Among 12 point defects in crystals that contain silicon, which one has a maximum gap near the Fermi level of 3.532 eV, to within 0.060 eV? Each candidate is calculated in turn with SCAN, using VASP.

From previous calculations we already know the change in volume per atom of each candidate. These values are collected in the following table.

| candidate | crystal structure | defect | change in volume (%) |
|---|---|---|---|
| Ti2Si3C5 | R3m | 6.67% N | -0.61 |
| SiSnC2 | P3m1 | 25% Ga | 2.45 |
| Si3N4 | I-43d | S-doped, cell of 28 atoms | 4.71 |
| Si5Sn | P3m1 | 5% Ga | 0.19 |
| SiGe2SnO8 | Imm2 | 16.7% B | 0.69 |
| Mg2Si | antifluorite | P-doped, cell of 24 atoms | -0.96 |
| SnSiO4 | Cmmm | 12.5% N | 1.84 |
| SiSn | R3m | 4.76% Al | 0.22 |
| SiGe | R3m | Bi-doped, cell of 42 atoms | 1.61 |
| SiC | Imm2 | 25% N, −3% biaxial strain in the (110) plane | -0.88 |
| Si5Ge | Imm2 | 20% As | 1.31 |
| RuSi | P2_13 | 25% Fe | -4.20 |

To guide the choice, we rely on earlier results for point defects in crystals that contain silicon: where the change in volume per atom is larger, the maximum gap near the Fermi level is mostly larger as well.

Our first candidate, SiSn with 4.76% Al, gives 0.216 eV. The value lies below the target, and the next choice is therefore S-doped Si3N4, with a larger change in volume per atom of 4.71 %. Its result is 3.518 eV. That matches the target of 3.532 eV within the tolerance, and the search is complete after two runs.